## Finding the thickness of a film with (010) faces that gives Cd4SeS3 (Cm) the minimum direct gap we want

You wanted to know at which thickness of a film with (010) faces Cd4SeS3 (Cm) has a minimum direct gap of 1.97 eV, to within 0.04 eV. I ran PBE+D3 in SIESTA at several settings to find out. Runs are possible at 4.2, 6.4, 8.5 and 10.6 Å and at no setting in between.

The first run, at 6.4 Å, gave 2.11 eV. The value was above the target, so I added a run at 4.2 Å to see the direction. That gave 2.52 eV. The step moved away from the target, so the next run was at 10.6 Å, on the other side, giving 1.81 eV. With the target between the values at 6.4 Å and 10.6 Å, the next setting was 8.5 Å, which gave 1.96 eV. With that, the target of 1.97 eV is met within the tolerance, and the search is done.